**Effective hole mass among crystals that contain antimony**

Which of 11 crystals that contain antimony has an effective hole mass of 0.252 mₑ, within 0.040 mₑ? Candidates are calculated one by one with r2SCAN+D3(BJ) in VASP 6.6.1.

Minimum direct gap of the candidates, from earlier calculations:

| candidate | minimum direct gap (eV) |
|---|---|
| Bi2Sb2Te5S (Cm) | 0.36 |
| Bi5Sb3Se12 (Pm) | 1.18 |
| Bi3SbTe4S2 (Cm) | 0.56 |
| NaSbP2Se6 (C2) | 1.61 |
| Sb4Se3S3 (P2_1/m) | 1.19 |
| Sb2S3 (Pnma) | 1.59 |
| BiSbSe3 (Cm) | 0.40 |
| SbSeI (Pnma) | 1.71 |
| Sb6Te7Se2 (C2/m) | 0.34 |
| BiSb3Te2Se4 (Cm) | 0.68 |
| Al2SbAs (P-4m2) | 1.05 |

The choice follows a trend seen before in crystals that contain antimony. A larger minimum direct gap there mostly means a larger effective hole mass.

1. Run 1, Bi3SbTe4S2: 0.190 mₑ.
2. This lies below the target. A crystal with a larger minimum direct gap is tried next: Al2SbAs, at 1.05 eV. The result is 0.229 mₑ.

Match found after two runs: this is the crystal that was sought.